## Screening crystals that contain zinc for a target transverse speed of sound

Among 14 crystals that contain zinc, one with a transverse speed of sound of 2.328 km/s, within 0.050 km/s, is sought. Calculations use PBEsol+D3 in SIESTA 5.4.2, one candidate per run.

The mean nearest-neighbour distance of each candidate is known from earlier calculations and is listed below.

| candidate | structure | mean nearest-neighbour distance (Å) |
|---|---|---|
| Zn4TeSe3 | P-43m | 2.4695 |
| CdZnS2 | R3m | 2.3643 |
| ZnCdTe2 | R3m | 2.6753 |
| LiZnP | half-Heusler | 2.4425 |
| Zn4S3O | P-43m | 2.1300 |
| Zn4TeS3 | P3m1 | 2.3310 |
| ZnO | wurtzite | 1.9627 |
| ZnS | zinc blende | 2.3165 |
| ZnIn2O4 | spinel | 2.0645 |
| ZnCdSe2 | R3m | 2.4919 |
| MgZnSe2 | P3m1 | 2.4783 |
| ZnCdTe2 | P3m1 | 2.6916 |
| Zn3Te2S | I-4m2 | 2.4651 |
| Zn2TeSe | Pmn2_1 | 2.4844 |

For crystals that contain zinc, earlier results link a larger mean nearest-neighbour distance to a lower transverse speed of sound in most cases. This trend guides which candidate comes next.

The search starts with Zn4TeSe3: transverse speed of sound is 2.015 km/s.

The value is too low. CdZnS2, whose mean nearest-neighbour distance is smaller at 2.3643 Å, gives 2.243 km/s.

Estimating linearly, the target corresponds to a mean nearest-neighbour distance of about 2.3251 Å. Zn4TeS3, at 2.3310 Å, is run next and gives 2.309 km/s.

The result lies within the tolerance, so the search stops at this crystal.